### Which of the crystals that contain caesium has the wanted band gap

The task is to pick from 12 crystals that contain caesium the one whose band gap is 5.556 eV, to within 0.200 eV. Each candidate in turn is calculated with LDA, using CP2K. The structures were relaxed beforehand with r2SCAN. We already have the mean atomic mass for all candidates. The table lists it.

\begin{tabular}{lrr}
\hline
candidate & structure & mean atomic mass (u) \\
\hline
Cs2MgCdBr6 & P-3m1 & 88.20 \\
CsCdAs3O6 & R3 & 51.46 \\
Cs3AlF6 & Fm-3m & 53.97 \\
CsCrS2 & R-3m & 62.26 \\
CsMnI3 & P6\_3/mmc & 113.71 \\
CsCd4As3 & R-3m & 100.91 \\
Cs4GeSnI11Cl & Cm & 119.69 \\
Cs4GeSnICl11 & Cm & 68.88 \\
CsClO3 & Pnma & 43.27 \\
Cs2Se & Pnma & 114.93 \\
CsCuCl2 & Cmcm & 66.84 \\
CsHgAs3O6 & R3 & 59.48 \\
\hline
\end{tabular}

For crystals that contain caesium, earlier results show that a higher mean atomic mass mostly goes with a smaller band gap. This guides the choice.

CsCuCl2 is tried first. Its band gap is 1.804 eV. The result falls short of the target, so a lower mean atomic mass is needed. CsClO3 has 43.27 u and gives 5.559 eV. The target was 5.556 eV, and this crystal meets it. We stop after two runs.